For VB2 (P6/mmm), the pressure yielding a volume per atom of 7.67 Å³ to within 0.02 Å³ is sought. PBEsol calculations with VASP 6.6.1 are used for this purpose. Calculations were restricted to 0, 5, 10 and 15 GPa.

The search is started at 10 GPa, where 7.44 Å³ is obtained. The current value was too low. Given that pressure lowers the volume per atom, a run at 0 GPa was carried out, and 7.67 Å³ was found. This result is within the tolerance, so the search was concluded.